**Search over biaxial strain in the (001) plane for a target mean nearest-neighbour distance of MgNi3C (Pm-3m)**

We search for the biaxial strain in the (001) plane that brings the mean nearest-neighbour distance of MgNi3C (Pm-3m) to 2.0361 Å ± 0.0020 Å, using MACE-MPA-0 in MACE 0.3.16. Calculations are available only at -3, -2, -1 and 0 %.

Starting from −3 % gives 2.0208 Å.
The search moves to −2 %, because the value is too low and stretching a crystal usually moves its atoms apart. The result there is 2.0348 Å.
With the result this close to 2.0361 Å, within the tolerance, no further runs are needed. The search took two runs.